Which pressure gives TaAlGe2O6 (Fm-3m) a mean nearest-neighbour distance of 2.0166 Å, within 0.0010 Å? Runs with PBEsol in Quantum ESPRESSO 7.5 settle it. Calculations can be done at 0, 2.5, 5 and 7.5 GPa and at no other setting.

The search starts at 5 GPa, with a result of 2.0248 Å. The value so far is too high. Since pressure usually brings the atoms closer together, the next setting is 7.5 GPa. It gives 2.0162 Å. The result lies within the tolerance, so no further run is needed. Between the runs, the target of 2.0166 Å lies at about 7.38 GPa.